**A search for density of states near the Fermi level among crystals that contain vanadium**

This search uses RPBE in Quantum ESPRESSO 7.5 to calculate the density of states near the Fermi level of 8 crystals that contain vanadium, one at a time, until one comes to 0.80 states/eV per atom within 0.01 states/eV per atom. The mean atomic mass of each candidate is already known and is listed below.

| candidate | structure | mean atomic mass (u) |
|---|---|---|
| TaVN | P3m1 | 82 |
| VN | rock salt | 32 |
| VWN2 | P-6m2 | 66 |
| VO | rock salt | 33 |
| VCrSi2 | P2_1 | 40 |
| V4CN3 | Pm-3m | 32 |
| TiVMnRu | P4mm | 64 |
| VC | rock salt | 31 |

Previous results for crystals that contain vanadium point to a simple pattern. Where the mean atomic mass is higher, the density of states near the Fermi level is mostly lower, and the search follows that.

For the first candidate, VWN2, the calculated density of states near the Fermi level is 0.52 states/eV per atom. Below target. Next is VO, chosen for its lower mean atomic mass (33 u), and it gives 0.97 states/eV per atom. Using a linear estimate, a mean atomic mass of about 45 u should hit the target. The best match left is VCrSi2, with 40 u, and its result is 0.79 states/eV per atom. This crystal meets the target, so the search is done.